### Searching films that contain tellurium for a chosen electron affinity

Here the question is which of 11 films that contain tellurium reaches an electron affinity of 4.18 eV, within 0.02 eV. We answer it by calculating one candidate after another with PBEsol in SIESTA.

Previous calculations fix the band gap of every candidate. The table below gathers these results.

| candidate | crystal structure | film | band gap (eV) |
|---|---|---|---|
| MgZnTe2(110) | – | 11 Å, Te at the surface | 2.275 |
| GePb4Te4Se(11-20) | R3m | 4.4 Å | 1.055 |
| Pb5Te2Se3(110) | C2/m | 8.3 Å | 0.987 |
| Ge3SnTe4(010) | Cm | 10.6 Å | 0.441 |
| GeSn4Te5(11-20) | R-3m | 4.4 Å | 0.630 |
| Sn2TeS(010) | Cm | 4.3 Å | 1.112 |
| YTeF(11-20) | R-3m | 4.1 Å | 1.845 |
| Ge2TeS(010) | Cm | 8.0 Å | 0.756 |
| InCuTeS(11-20) | R3m | 8.4 Å | 0.216 |
| MgTe2(110) | Pa-3 | 9.9 Å | 0.904 |
| LiInTe2(11-20) | P3m1 | 6.8 Å | 1.256 |

The search draws on a trend among films that contain tellurium: in earlier results, those with a larger band gap mostly show a smaller electron affinity. A calculation for LiInTe2(11-20), the first candidate, yields 4.09 eV. Too low, so we pick a crystal with a smaller band gap. The choice is Sn2TeS(010), at 1.112 eV, which gives 3.64 eV. Against expectation, Sn2TeS(010) lands further from the target. The band gap alone does not govern the result, so we keep searching. To raise the result, the next candidate is InCuTeS(11-20), whose band gap of 0.216 eV is smaller. It gives 4.60 eV. A straight line through the last two results puts the target at a band gap of about 0.608 eV. Of the candidates left, GeSn4Te5(11-20) comes nearest with 0.630 eV, and it gives 3.80 eV. The last two results, joined by a straight line, reach the target at a band gap of about 0.433 eV. Next comes Ge3SnTe4(010), the closest left at 0.441 eV, which gives 4.17 eV. The search therefore ends with this crystal, after five runs.